# Setting the density of Os (hcp) by biaxial strain in the (0001) plane

We need the biaxial strain in the (0001) plane that brings the density of Os (hcp) to 22.07 g/cm³, within 0.04 g/cm³. Runs are made with r2SCAN in the unnamed plane-wave code. We can run at 0, +0.75, +1.5 and +2.25 % and at no other setting.

Run 1 at +0.75 % gives 22.29 g/cm³. The last result was too high. The next step follows because stretching a crystal usually lowers its density. It is +1.5 %, which gives 22.06 g/cm³. This falls within the tolerance, and the search is done. For reference, interpolation puts exactly 22.07 g/cm³ at about +1.467 %.